# Searching crystals of space group P3m1 for a target formation energy

We search 14 crystals of space group P3m1 for one with a formation energy of -1.101 eV/atom, within 0.050 eV/atom. Each candidate is calculated in turn with LDA in VASP. For each candidate the volume per atom is already known from earlier calculations:

| candidate | volume per atom (Å³) |
|---|---|
| In2SbN | 22.87 |
| MgZn5Se6 | 22.31 |
| Hf2TeSe3 | 24.48 |
| ZrWSeS3 | 19.54 |
| GaIn2AsP2 | 23.91 |
| CuSbSe2 | 24.28 |
| Al2RhIr | 14.12 |
| In3AsP2 | 25.67 |
| GaInN2 | 13.06 |
| Zn2CdO3 | 12.70 |
| GeBiSb3S7 | 22.56 |
| Ga2InBSb4 | 26.48 |
| TiTa3Co8 | 11.78 |
| Lu2Au2GeSn | 20.27 |

Among crystals of space group P3m1, a larger volume per atom has in earlier results mostly gone with a higher formation energy, and we use this to pick the next candidate.

The first candidate is Zn2CdO3, and its formation energy comes out as -1.503 eV/atom.

Since the value is too low, we move to ZrWSeS3, which has a larger volume per atom (19.54 Å³). The result is -1.097 eV/atom.

This crystal meets the target of -1.101 eV/atom, so the search stops after two runs.